We want to find the strain along [010] under uniaxial stress at which WP2 (C2/m) has a volume per atom of 15.062 Å³, give or take 0.010 Å³. To get there, we run PET-OMat-S in UPET 0.3.1. Keep in mind that the choices are -1.6, -0.8, 0, +0.8 and +1.6 %. We can't do a run at any other setting.

At 0 %, the result is 14.913 Å³. The value so far is too low, and we know that stretching a crystal usually gives it more volume. That points us to +1.6 %, which gives 15.060 Å³. That lands inside the tolerance around the target of 15.062 Å³, so we stop.